### Locating a wanted band gap among crystals that contain tantalum

The question addressed here is which of 13 crystals that contain tantalum has a band gap of 3.425 eV, within 0.200 eV. The band gap is calculated with AM05 in Quantum ESPRESSO for one candidate at a time. The geometries were not relaxed anew here, but taken from an earlier relaxation with PBEsol. The mean atomic mass of each candidate is already known and is listed in the table below.

```
candidate,structure,mean atomic mass (u)
TaNbN2,P-3m1,75.47
TaCuS3,Pnma,68.14
Ta3VO10,Pm,53.84
Ba2YTaF12,C222,48.28
LiTaF3,P6_3/mmc,48.98
Sr2ScTaO6,R-3,49.71
Ta2O5,Pmm2,63.13
TaSbO5,I4mm,54.67
TaNbCo4,F-43m,84.93
TaPtSi2,Pmn2_1,108.05
TaVIn2O8,Amm2,49.13
LuTaO4,P-4m2,69.99
LaYTa2O8,C2,59.81
```

Earlier results for crystals that contain tantalum show that those with a higher mean atomic mass mostly have a smaller band gap, and this trend guides the choice of candidates.

The search opens with TaNbN2, for which the band gap comes to 0.000 eV. The result is too low, so a candidate with a lower mean atomic mass is needed, and Ba2YTaF12, at 48.28 u, gives 4.807 eV. A linear estimate based on the last two results suggests a mean atomic mass of about 56.10 u. Of the remaining crystals, TaSbO5 (54.67 u) lies nearest to this, and its result is 1.823 eV. Drawing a straight line through the two most recent results places the target near a mean atomic mass of 51.24 u, so Sr2ScTaO6, the closest of those left at 49.71 u, is calculated next and yields 3.522 eV. This crystal thus meets the target of 3.425 eV, which concludes the search.